This study searches 9 crystals that contain gadolinium for a Debye temperature of 283 K within 6 K. Each candidate is evaluated in turn with MACE-MPA-0 as implemented in MACE. The table below lists the previously known mean atomic mass of each candidate.

| candidate | mean atomic mass (u) |
|---|---|
| LaGdSeO2 (P3m1) | 81 |
| GdGaGe (P-6m2) | 100 |
| GdCdHg (P6_3/mmc) | 157 |
| GdLuO3 (P3m1) | 76 |
| GdTlHg (P6_3/mmc) | 187 |
| GdPtSn2 (P4/mmm) | 147 |
| LaGdSO2 (P3m1) | 72 |
| LaGdTeO2 (P3m1) | 91 |
| GdRu3Si2 (P6/mmm) | 86 |

Among crystals that contain gadolinium, previous calculations show that a higher mean atomic mass generally accompanies a lower Debye temperature. The selection is informed by this correlation.

We begin with GdRu3Si2, for which the Debye temperature is 349 K.

Since the result lies above the target, the next candidate should have a higher mean atomic mass. The choice is GdGaGe (100 u), giving 289 K.

The target is reproduced within the tolerance, and this crystal is accordingly selected.